**Finding the biaxial strain in the (0001) plane that gives HfTiBN (R3m) the wanted strain normal to the plane**

We want the biaxial strain in the (0001) plane at which HfTiBN (R3m) has a strain normal to the plane of 0.29 %, to within 0.07 %. To find it we run PBE in VASP at several settings. Runs are possible only at -1, -0.5, +0.5 and +1 %.

We start at +1 % and get -0.66 %.

Our last value was too low, and since a crystal that is stretched in a plane usually gets thinner across it, we know where to look next. The run at +0.5 % gives -0.33 %.

From the last two runs, a straight line predicts the target at roughly -0.44 %. The nearest setting on offer is -0.5 %. It yields 0.33 %.

This is close enough to the target of 0.29 %, and the search stops after three runs.